Finding a chosen maximum zone-centre phonon frequency without LO shift among crystals that contain copper

The target is a maximum zone-centre phonon frequency without LO shift of 3559 cm⁻¹, within 8 cm⁻¹. There are 12 crystals that contain copper to choose from. Candidates are calculated one by one, using PBEsol in the unnamed code.

The mean nearest-neighbour distance of every candidate is known from earlier calculations. Here they are.

```
candidate            mean nearest-neighbour distance (Å)
Al4Co2CuRu (I4/mmm)                                2.453
Cu2HgPbTe4 (I-42m)                                 2.629
RbCuH2O2 (C2)                                      1.410
Cu6RhIr (P-6m2)                                    2.556
CuRuMo2 (Cmmm)                                     2.658
NbAlCoCu (P4mm)                                    2.499
Ta2CuIr (I4/mmm)                                   2.767
Cu2Mo (P6/mmm)                                     2.441
AlCuSe2 (P6_3/mmc)                                 2.316
Al2Cu2TeS3 (C2)                                    2.313
Al3CuAs2Se2 (P-4m2)                                2.422
Cu3Pd (I4/mmm)                                     2.572
```

For crystals that contain copper, earlier results link two properties. When the mean nearest-neighbour distance is larger, the maximum zone-centre phonon frequency without LO shift is mostly lower. The search follows this trend.

1. The first candidate is Al3CuAs2Se2. Its maximum zone-centre phonon frequency without LO shift comes out at 394 cm⁻¹.
2. The result is below the target. A crystal with a smaller mean nearest-neighbour distance is needed. RbCuH2O2 has a mean nearest-neighbour distance of 1.410 Å, and it gives 3554 cm⁻¹.

That is close enough to 3559 cm⁻¹. So this crystal is the answer. It took two runs.